Following the mean nearest-neighbour distance of TiNb3N4 (Pm-3m) as the pressure changes, up to the target value

We want the pressure at which TiNb3N4 (Pm-3m) has a mean nearest-neighbour distance of 2.1510 Å, give or take 0.0020 Å. To find it we run PBEsol calculations with VASP 6.6.1. What we have to work with is a fixed set of settings, namely 0, 5, 10, 15 and 20 GPa.

First we try 0 GPa. That gives 2.1709 Å. What we have so far is too high. Physics helps here: pressure usually brings the atoms closer together. Following that, the next setting is 5 GPa, and it gives 2.1602 Å. Following a straight line through the last two results lands us near 9.3 GPa. Running at the closest setting, 10 GPa, we get 2.1501 Å. So we have hit the target of 2.1510 Å within the tolerance, and it took three runs in total.